## Tuning the band gap of ZrTi2Pb3O9 (Cm) by biaxial strain in the (001) plane

The target was a band gap of 2.07 eV for ZrTi2Pb3O9 (Cm), with a tolerance of 0.01 eV, and the setting to find was the biaxial strain in the (001) plane. All runs used PBEsol in VASP 6.6.1. Only the settings -0.5, 0, +0.5 and +1 % were available for runs, so I could not check anything in between.

Starting at +1 %, I got 2.15 eV. The result from the first run, made at an end setting, was too high. Because no setting existed past that end, the search could only continue in one direction, and +0.5 % gave 2.12 eV.

A straight line through the last two runs reached the target at about -0.33 %. The nearest available setting was -0.5 %, which gave 2.06 eV. That matched the target of 2.07 eV within the tolerance, so I stopped.